I searched 14 crystals of two elements for one with a density of 7.64 g/cm³, allowing 0.20 g/cm³ either way. The density of each candidate came from a separate PBEsol calculation in VASP. The table below gives the mean atomic mass of each candidate, which was known in advance.

```
candidate     structure  mean atomic mass (u)
TiSi2              Cmmm                 34.68
ZnF2               Pnnm                 34.46
Ba2C       antifluorite                 95.56
SiC                  Pm                 20.05
MoS2              P-3m1                 53.36
NaCl               P4mm                 29.22
SiO2             P3_221                 20.03
HgTe             I4/mmm                164.09
Pb2Se             Pn-3m                164.46
ZrAg2          fluorite                102.32
MgCu2       cubic Laves                 50.47
PbS           NiAs type                119.63
TiC           rock salt                 29.94
HCl                Imm2                 18.23
```

Among crystals of two elements, a higher mean atomic mass has mostly gone with a higher density in earlier results. I used that to guide the choice.

Starting with NaCl, the calculated density is 2.37 g/cm³. Since the value falls short, the next candidate is HgTe, whose mean atomic mass of 164.09 u is higher. The result is 10.05 g/cm³. Drawing a straight line through the last two points, the target should lie near a mean atomic mass of 121.77 u. The closest remaining candidate is PbS at 119.63 u, which gives 7.65 g/cm³. This crystal is the answer, since its result is within the tolerance of the target.